Sc5AlN6 (C2/m): the biaxial strain in the (001) plane that gives the wanted density

The biaxial strain in the (001) plane at which the density of Sc5AlN6 (C2/m) reaches 4.322 g/cm³, within 0.010 g/cm³, is sought by calculations with SevenNet-l3i5 in SevenNet 0.13.0. Calculations are available for -2, -1, 0, +1 and +2 % only.

Starting at 0 %, a value of 4.197 g/cm³ is obtained. It is known that stretching a crystal usually lowers its density. As the current value is too low, -2 % is run next and gives 4.322 g/cm³. The target of 4.322 g/cm³ is met at -2 %, with 4.322 g/cm³, after two runs.